**Searching crystals of space group Pm-3m that contain nitrogen for a target bulk modulus**

The target is a bulk modulus of 207.2 GPa with a tolerance of 6.0 GPa, among 11 crystals of space group Pm-3m that contain nitrogen. Calculations use PET-MAD-S 1.6 in UPET 0.3.1, one candidate at a time. The mean nearest-neighbour distance of every candidate is known from earlier calculations and listed below.

| candidate | mean nearest-neighbour distance (Å) |
|---|---|
| Zr3InN4 | 2.31 |
| Sc3HfN4 | 2.25 |
| InBi3N4 | 2.50 |
| Sc4CN3 | 2.26 |
| Hg3NF3 | 2.41 |
| Hf4C3N | 2.31 |
| ZrHf3N4 | 2.27 |
| Sc3TiN4 | 2.21 |
| Ca3NF3 | 2.40 |
| Y3ZnN | 2.58 |
| Sc3InN4 | 2.27 |

Earlier calculations on crystals of space group Pm-3m that contain nitrogen show mean nearest-neighbour distances and bulk moduli mostly moving in opposite directions: a larger mean nearest-neighbour distance tends to come with a lower bulk modulus. The search relies on this.

The first candidate is Sc3TiN4, with a bulk modulus of 224.9 GPa.

To bring the value down, the next choice has a larger mean nearest-neighbour distance: Sc3HfN4, with 2.25 Å, giving 223.4 GPa.

This is too high, so the next candidate has a larger mean nearest-neighbour distance: ZrHf3N4, at 2.27 Å. It gives 225.1 GPa.

Contrary to what its mean nearest-neighbour distance suggests, the value for ZrHf3N4 moved away from the target. Factors other than the mean nearest-neighbour distance matter, and the search goes on. To bring the value down, the next choice has a larger mean nearest-neighbour distance: Zr3InN4, with 2.31 Å, giving 209.7 GPa.

The result meets the target, so this crystal ends the search.